### Which of the crystals that contain strontium has the wanted formation energy

The target is a formation energy of −0.7628 eV/atom, within 0.1000 eV/atom. There are 10 crystals that contain strontium to choose from. Each is calculated in turn with r2SCAN in GPAW. The table below shows the volume per atom for each candidate. The values come from earlier calculations.

| candidate | volume per atom (Å³) |
|---|---|
| BaSr2Pb3O9 (P4/mmm) | 15.315 |
| Sr2SnPbO6 (Fm-3m) | 14.157 |
| Sr2HfRuO6 (I4/m) | 12.901 |
| SrTiO3 (I4/mcm) | 11.986 |
| BaSrCu4O4 (I-4m2) | 15.698 |
| SrCd2As2 (P-3m1) | 25.830 |
| SrCaSi4 (P2/c) | 21.814 |
| Sr3HfTi2O9 (P4/mmm) | 12.714 |
| KSrI3 (P4/mbm) | 48.811 |
| Ba3SrCa2Mo2O12 (P-4m2) | 14.637 |

We choose candidates using a trend in earlier results for crystals that contain strontium. In these, the formation energy is mostly higher when the volume per atom is larger.

BaSr2Pb3O9 is the first candidate. It gives −1.8550 eV/atom. The result is below the target. The next choice is SrCd2As2, with a larger volume per atom of 25.830 Å³. It gives −0.7833 eV/atom. This crystal meets the target. The search took two runs.